## Screening crystals of space group I-4m2 by transverse speed of sound

I look among 8 crystals of space group I-4m2 for one with a transverse speed of sound of 2.45 km/s within 0.05 km/s, calculating each candidate in turn with PET-MAD-S 1.6 in UPET 0.3.1. Earlier calculations provide the volume per atom for each candidate, as follows.

```
candidate	volume per atom (Å³)
Mg3Hg2S5	24.0
Mg3Hg2Se5	27.7
In2AgBiSe2	31.3
GaIn2SbAs2	28.5
Hf3W2C5	14.5
Mg3Hg2Te5	34.4
NbWO4	11.3
LaLuV2O8	13.9
```

For crystals of space group I-4m2, a larger volume per atom has mostly gone with a lower transverse speed of sound in earlier results, and this guided my choice. I start with Mg3Hg2Te5, whose transverse speed of sound comes out at 1.45 km/s. Too low, so next comes Mg3Hg2S5 with a smaller volume per atom of 24.0 Å³, giving 2.01 km/s. Drawing a straight line through the last two results, I expect the target at a volume per atom of about 15.8 Å³. Hf3W2C5, with 14.5 Å³, is nearest and gives 2.47 km/s. It matches the target of 2.45 km/s, so the search ends with this crystal.